The aim of this part is to find the biaxial strain in the (010) plane at which the mean nearest-neighbour distance of WO3 (Cmcm) reaches 1.8216 Å, to within 0.0008 Å, using PET-OMAD-S calculations in UPET 0.3.1. Only the settings 0, +0.8, +1.6 and +2.4 % were available for the runs.

The search begins at +1.6 %, where the result is 1.8276 Å.

It is known that stretching a crystal usually moves its atoms apart. As the current value was too high, this pointed towards +0.8 %, and that run returned 1.8220 Å. That is within the tolerance, so this run concluded the search.